**Volume per atom across crystals that contain gallium: locating a match**

The search covers 9 crystals that contain gallium. Goal: a volume per atom of 19.9 Å³, within 0.5 Å³. Each candidate is run separately with PBEsol in VASP. The mean atomic mass is already known for every candidate:

```
candidate,structure,mean atomic mass (u)
Ga2Cu2Te3S,C2,85.2
Al4Ga4SbP7,Pm,45.3
Al5Ga3As5N3,Cm,47.5
GaSi2,CdI2 type,42.0
Sc4AlGaN6,P4/mmm,30.0
GaCoCu2,P4mm,63.9
Ga2InP3,P3m1,57.9
Sc4AlGaIn2N8,Fmm2,38.6
Al5GaAs6,P-4m2,54.5
```

In earlier results on crystals that contain gallium, mean atomic masses and volumes per atom mostly rise together: a higher mean atomic mass, a larger volume per atom. That guides the choice.

1. The first candidate is Al5GaAs6. Its volume per atom comes out as 22.9 Å³.
2. Above target, so Al4Ga4SbP7 is chosen for its lower mean atomic mass of 45.3 u. It yields 21.2 Å³.
3. Joining the last two results by a straight line points to a mean atomic mass of roughly 38.3 u. Sc4AlGaIn2N8 lies nearest with 38.6 u and yields 11.0 Å³.
4. The last two points suggest, on a straight line, a mean atomic mass of about 44.4 u. With 42.0 u, GaSi2 is the closest remaining choice, giving 15.5 Å³.

In total, four runs were made. Following the rule that guided the search, the results point to a mean atomic mass between 42.0 u and 45.3 u. No untried candidate has a mean atomic mass there. The closest one was Al4Ga4SbP7, at 21.2 Å³. This ends the search without a match.